Find the strain along [100] under uniaxial stress that brings the volume per atom of Zn2Pb4Te5Se (Pm) to 34.68 Å³ within 0.02 Å³. Calculations use PBE in VASP. The runs are restricted to -1, -0.5, 0, +0.5 and +1 %, and no other settings are available.

The first run, at 0 %, gives 34.59 Å³. The value so far is too low. Since stretching a crystal usually gives it more volume, the next setting to try is +1 %, which gives 34.75 Å³. A straight line through the last two runs reaches the target at about +0.56 %. The nearest available setting is +0.5 %, which gives 34.68 Å³. The result agrees with the target of 34.68 Å³ within the tolerance, so no further runs are needed.

All the runs mentioned so far are given in the table below, in the order of calculation.

| strain (%) | volume per atom (Å³) |
|---|---|
| 0 | 34.59 |
| 1 | 34.75 |
| 0.5 | 34.68 |